# Searching crystals that contain silicon for a given density

This page records a search among 12 crystals that contain silicon for a density of 9.6 g/cm³ (tolerance 0.2 g/cm³). Each candidate was calculated individually with PBEsol as implemented in VASP 6.6.1.

For every candidate, the mean atomic mass is known beforehand and given below.

```
candidate   structure  mean atomic mass (u)
ZrHfSiGeO8      I-4m2                  41.5
ZnIn6SiN8          Pm                  55.9
Ti2PdIrSi4         Pm                  63.3
Ru2Si3Ge        Pn-3m                  59.8
TaNbSi           P3m1                 100.6
ZrSiGe4N8         R3m                  37.3
SiGeSn2O8        Imm2                  38.8
W3MoSi8          C2/m                  72.7
Pd5Pt3Si8          Pm                  83.9
ZrSi4GeN8       F-43m                  27.7
ZrSiPbO6           P2                  46.9
Mg3ZnSi4N8         P1                  22.7
```

Within crystals that contain silicon, the mean atomic mass and the density have mostly risen together in earlier results, those with a higher mean atomic mass having a higher density. The next candidate is chosen accordingly. The first candidate is W3MoSi8, whose density comes out as 9.0 g/cm³. The value lies below the target. Pd5Pt3Si8, whose mean atomic mass is higher at 83.9 u, is therefore calculated next and gives 9.5 g/cm³. This is the crystal that was looked for, and the search concludes after two runs.